### Searching crystals that contain yttrium for a chosen maximum zone-centre phonon frequency without LO shift

Which of 13 crystals that contain yttrium has a maximum zone-centre phonon frequency without LO shift of 522.91 cm⁻¹, within 30.00 cm⁻¹? We calculate the maximum zone-centre phonon frequency without LO shift for one candidate at a time, with MACE-MPA-0 in MACE. We already have the mean nearest-neighbour distance for all candidates from earlier calculations. They are listed below.

```
candidate,structure,mean nearest-neighbour distance (Å)
YScAlN3,Amm2,2.13
YSc2In2N5,Cm,2.28
Y2TaBiO7,Imma,2.13
La5YO9,P3m1,2.41
YAl2Ga5O12,R3,1.94
YAg2,I4/mmm,3.05
YAlN2,P-6m2,2.16
KYHf2O6,Amm2,2.15
YSc3AlN5,I4mm,2.14
Y2TiSiO7,Cm,1.82
YZr2Hf,P3m1,3.18
LaY3B4O12,R32,1.57
La2YScO6,Amm2,2.22
```

Earlier results hold a useful hint for crystals that contain yttrium. Those with a larger mean nearest-neighbour distance tend to have a lower maximum zone-centre phonon frequency without LO shift. So the mean nearest-neighbour distance guides the search. First we calculate Y2TiSiO7. Its maximum zone-centre phonon frequency without LO shift is 888.14 cm⁻¹. This lies above the target. So we move to a larger mean nearest-neighbour distance. La5YO9 has 2.41 Å and gives 502.88 cm⁻¹. With this crystal the search is complete.